At which biaxial strain in the (0001) plane does the mean nearest-neighbour distance of TaSe2 (CdI2 type) reach 2.5882 Å, within 0.0006 Å? I answer this with PBE+D3(BJ) calculations in VASP. Only the following settings can be used for a run: -2.25, -1.5, -0.75 and 0 %.

At 0 %, the first calculation yields 2.5956 Å.

At this point the result was too high. It is known that stretching a crystal usually moves its atoms apart, so the next run used -0.75 % and gave 2.5917 Å.

From the last two runs, a linear estimate gives roughly -1.42 %. I use -1.5 %, as close as the settings allow, and get 2.5878 Å.

This result is close enough to the target of 2.5882 Å, and I end the search after three runs.